## Adjusting pressure to reach a target volume per atom in ScAl3B2N6 (P3m1)

This search looks for the pressure that brings the volume per atom of ScAl3B2N6 (P3m1) to 9.666 Å³ within 0.040 Å³. All runs use PBE in Quantum ESPRESSO. At present, the calculations can be carried out at 0, 4, 8 and 16 GPa only.

The first run, at 8 GPa, gives 9.390 Å³. The value so far is too low. Because pressure lowers the volume per atom, the next run uses 4 GPa, which gives 9.561 Å³. A straight line through the last two runs reaches the target at about 1.5 GPa. The nearest available setting is 0 GPa, which gives 9.749 Å³. Neither 0 GPa nor 4 GPa is close enough, although these neighbouring settings give results on either side of 9.666 Å³. Of the two, 0 GPa is closer, at 9.749 Å³. A linear estimate between them reaches the target at roughly 1.8 GPa.

For reference, all runs carried out so far are collected here in the order they were made.

\begin{tabular}{lr}
\hline
pressure (GPa) & volume per atom (Å³) \\
\hline
8 & 9.390 \\
4 & 9.561 \\
0 & 9.749 \\
\hline
\end{tabular}